**Search for the thickness of a film with (110) faces at which InP (zinc blende) reaches a target ionisation energy**

The target is an ionisation energy of 5.251 eV for InP (zinc blende), with an accepted deviation of 0.010 eV. The required thickness of a film with (110) faces is found from a series of PBE calculations in GPAW. Calculations can be performed only at 4.2, 8.4, 12.6 and 16.9 Å.

A first calculation at 16.9 Å yields 5.181 eV. With the first run made at a limit of the range and its value too low, settings on only one side are left for consideration. 12.6 Å is selected next. The result is 5.198 eV.

Since the last change brought the value closer but not yet to the target, a run at 4.2 Å, beyond the previous setting, is carried out and yields 5.410 eV. Since the results at 4.2 Å and 12.6 Å bracket the target, a run at 8.4 Å is carried out next and yields 5.245 eV. With this result inside the tolerance, the search is complete after four runs.